## Finding the pressure that gives BaSrZrHfO6 (Pmmm) the lattice parameter b we want

Here is how I looked for the pressure that brings the lattice parameter b of BaSrZrHfO6 (Pmmm) to 5.795 Å, within 0.005 Å. All runs used SevenNet-l3i5+D3(BJ) in SevenNet. For the setting itself, the options are limited to 0, 2.5, 5, 7.5 and 10 GPa.

First I tried 0 GPa and got 5.905 Å. With the current value too high, and given that pressure usually shortens the lattice parameters, the sensible next step was 2.5 GPa. It produced 5.876 Å. A straight line through the last two runs reaches the target at about 9.5 GPa. The nearest setting available is 10 GPa, which gave 5.798 Å. That was close enough, so the search ended after three runs.